Candidates: 11 crystals of space group R-3m. Target density 2.666 g/cm³ ± 0.200 g/cm³. One calculation per candidate, PET-OMat-S, UPET.

Mean atomic mass of each candidate, already known:

```
candidate    mean atomic mass (u)
GeBi2Te2Se2                   129
FeCo2Pt4                      136
CuPdGe4                        77
KBiS2                          78
Ge5TeSe2S2                     71
MnIn2FeCu4                     74
Ti2Fe4GeC                      50
CoRuSi4                        45
Cu4GeTe5                       96
MgSiP2                         29
K4HgP2                         60
```

Earlier results for crystals of space group R-3m show that a higher mean atomic mass mostly goes with a higher density. This guides the choice of candidates here.

Start with FeCo2Pt4: 16.112 g/cm³.

Above target. The next candidate, MgSiP2, has a lower mean atomic mass of 29 u and returns 2.839 g/cm³.

This is the crystal sought. Search closed.